Finding the share of S replaced by Se that gives GaIn3S6 (R3) a target volume per atom

For GaIn3S6 (R3), find the share of S replaced by Se that gives a volume per atom of 24.94 Å³, to within 0.20 Å³. You compute each setting with PBE in VASP. You can run the calculation only at 0, 33.3, 50, 83.3 and 100 %.

At 33.3 %, the first calculation yields 23.12 Å³.

The value is below the target. A single run gives no direction, so you try 0 % next and get 21.82 Å³.

From a linear estimate, the target lies at about 80 %. You run the nearest setting, 83.3 %, which gives 24.96 Å³.

This lies within the tolerance, so the search stops.